At which biaxial strain in the (110) plane does the density of ScB12 (Fm-3m) come to 2.920 g/cm³, within 0.006 g/cm³? This was determined from LAK calculations in VASP. It should be kept in mind that calculations are possible at -2.25, -1.5, -0.75 and 0 % and at no other settings.

The initial run was done at 0 % and yields 2.844 g/cm³. The value so far is too low. Since stretching a crystal usually lowers its density, the next run uses −0.75 %, which gives 2.881 g/cm³. A linear estimate from the last two runs puts the target at about −1.54 %. The closest setting available, −1.5 %, was used and gives 2.919 g/cm³. The target of 2.920 g/cm³ is thus met within tolerance, and the search stops here.